## Adjustment of strain along [111] under uniaxial stress to reach the required density of Y2Ge2O7 (Fd-3m)

At which strain along [111] under uniaxial stress does the density of Y2Ge2O7 (Fd-3m) come to 5.946 g/cm³, within 0.005 g/cm³? Calculations with r2SCAN in VASP 6.6.1 answer this. Only the settings -1.2, 0, +1.2 and +2.4 % can be run.

The search starts at 0 %, which gives 5.911 g/cm³. Value so far: too low. Known behaviour: stretching a crystal usually lowers its density. Next setting: -1.2 %, result 5.944 g/cm³. The target of 5.946 g/cm³ is met within tolerance, and the search stops here.